Which of 10 films with (11-20) faces has an ionisation energy of 5.19 eV, within 0.05 eV? To answer this, I calculated the ionisation energy of one candidate after another with MS2 in VASP. Before these calculations, I relaxed all structures with r2SCAN. Earlier calculations provide the band gap for each candidate, as listed in the following table.

```
candidate         crystal structure             film  band gap (eV)
Si2GeSn(11-20)                  R3m  6.2 Å, H-capped            1.9
MgCdSeS(11-20)                 P3m1            8.3 Å            2.5
CsAsF6(11-20)                   R-3           11.1 Å            6.2
CdPbTeSe(11-20)                 R3m            8.5 Å            1.2
Al3Ga2Sb5(11-20)                R3m            8.7 Å            0.9
SiSn(11-20)                wurtzite  6.3 Å, H-capped            2.4
CdHgSeS(11-20)                  R3m            8.5 Å            1.3
Pb2SeS(11-20)                  R-3m            8.6 Å            1.4
AlBPN(11-20)                   P3m1            9.5 Å            2.0
AlInAs2(11-20)                 P3m1           10.4 Å            1.4
```

For films with (11-20) faces, earlier calculations show that the ionisation energy mostly rises with the band gap: a larger band gap usually comes with a higher ionisation energy. This guided my choice.

The first candidate is Si2GeSn(11-20), whose ionisation energy comes out as 5.01 eV. Because this is too low, I picked SiSn(11-20) next, with a larger band gap (2.4 eV). The calculation yields 5.32 eV. The last two results, joined by a straight line, point to a band gap of about 2.2 eV. Among those left, AlBPN(11-20) is closest, at 2.0 eV. It yields 5.20 eV. That is within the tolerance of the target, and I stopped the search at this crystal.